There are 11 crystals that contain selenium to choose from. We want one whose shear modulus is 19.5 GPa, to within 0.6 GPa. The shear modulus is calculated for each candidate in turn, with GPAW 26.7.0 at the r2SCAN+D3(BJ) level. Earlier calculations give the volume per atom of each candidate. The table below lists them.

| candidate | volume per atom (Å³) |
|---|---|
| Zn2SeS (P-4m2) | 20.7 |
| HfSeS (P3m1) | 23.6 |
| HfSe2 (CdI2 type) | 25.0 |
| PtSe2 (CdI2 type) | 20.8 |
| LiPSe2 (C2/m) | 20.8 |
| Ga2SeS (Cm) | 23.1 |
| LiPSe2 (Cc) | 21.0 |
| Ga4Te3Se (Pm) | 28.9 |
| Li2Se (antifluorite) | 17.5 |
| ZnHgSe2 (P6_3mc) | 25.5 |
| Mg3HgSe2S2 (P3m1) | 25.0 |

The choice is guided by earlier results for crystals that contain selenium. They show that a larger volume per atom mostly comes with a lower shear modulus. The first candidate is Ga2SeS. Its shear modulus comes out as 21.3 GPa. The result is above the target. The next candidate should have a larger volume per atom. We take HfSeS, whose volume per atom is 23.6 Å³, and get 25.7 GPa. HfSeS went the wrong way. The volume per atom alone does not decide the outcome. Since the value is too high, we look for a larger volume per atom. ZnHgSe2 has 25.5 Å³. It gives 19.3 GPa. This is the crystal the search was after. It took three runs to find it.